We seek the share of In replaced by Ga at which ScIn3O6 (R3) attains a band gap of 2.0 eV, within 0.1 eV, using PBEsol calculations in SIESTA. Calculations are, however, available only at 0, 33.3, 66.7 and 100 %, so the answer must be drawn from these settings alone.

A first calculation at 66.7 % produces 2.6 eV.

To learn how the value responds, a second calculation is carried out at 100 %, the first having come out too high. It yields 3.1 eV.

On a linear estimate, the target should be met at approximately 27 %. The closest setting on offer is 33.3 %, and there the result is 2.2 eV.

The last step went in the right direction but not far enough, so the next run is at 0 %, further on. It gives 2.0 eV.

This agrees with the target of 2.0 eV to within the tolerance, and the search ends after four runs.